The question is at which share of Sn replaced by Al the volume per atom of Cu3Sn (P6_3/mmc) reaches 13.6 Å³, within 0.1 Å³. This can be answered with calculations using r2SCAN in VASP 6.6.1. The set of settings is fixed at 0, 25, 50, 75 and 100 %, and runs outside that set are not possible.

The first calculation is at 75 % and yields 12.6 Å³. That is too low, and from one run alone it is not clear which way to go, so a second run is made at 50 %. It gives 13.1 Å³. A straight line through the last two runs reaches the target at about 25 %. The nearest available setting is 25 %, which gives 13.6 Å³. That falls within the tolerance around the target, which ends the search.

Here are all the runs described above, in the order they were made:

| share replaced (%) | volume per atom (Å³) |
|---|---|
| 75 | 12.6 |
| 50 | 13.1 |
| 25 | 13.6 |